The minimum optical phonon frequency of MoB (Cmcm) was to be brought to 191.2 cm⁻¹, within 2.0 cm⁻¹, by choice of the biaxial strain in the (001) plane. The runs used r2SCAN in VASP. Runs were possible only at the following settings: -1.6, -0.8, 0, +0.8 and +1.6 %.

The run at 0 % came first and gave 202.7 cm⁻¹. The result exceeded the target, but a single run gave no direction. A second run at +1.6 % gave 177.8 cm⁻¹. A straight line through the last two runs reached the target at about +0.74 %. The nearest setting available, +0.8 %, gave 190.4 cm⁻¹. The value lay within the tolerance, which ended the search.